## Searching crystals that contain scandium for a target band gap

The band gap of 9 crystals that contain scandium is calculated one by one with PBEsol in FLEUR until one comes within 0.070 eV of 2.059 eV. Structural relaxation had been done earlier, with PBE. The table below gives the known mean atomic mass of each candidate.

| candidate | structure | mean atomic mass (u) |
|---|---|---|
| Ba2ScTaO6 | P4/mmm | 59.66 |
| ScAl2InN4 | P3m1 | 33.72 |
| Sc2AlGaAs4 | P4/mmm | 60.79 |
| ScInO3 | R-3c | 41.55 |
| ScAl2In3N6 | P31m | 43.95 |
| Sc4InN5 | I4/mmm | 36.47 |
| Lu2ScInN4 | R3m | 70.72 |
| Sc2GeTe4 | I-4m2 | 96.13 |
| MgSc2N2F2 | F-43m | 25.75 |

Since earlier results for crystals that contain scandium show that those with a higher mean atomic mass mostly have a smaller band gap, the mean atomic mass of each candidate offered a guide to where its band gap would lie.

The first candidate is ScInO3, and its band gap comes out as 1.820 eV.

The result is too low. Turning to a lower mean atomic mass, the next candidate is ScAl2InN4 (33.72 u), which gives 1.573 eV.

Against the rule of thumb, ScAl2InN4 took the result further from the target. The mean atomic mass is therefore not all that matters, and the search proceeds. With the value too low, a candidate with a lower mean atomic mass follows. MgSc2N2F2, whose mean atomic mass is 25.75 u, gives 2.083 eV.

With this, the search has found the crystal it was looking for after three runs.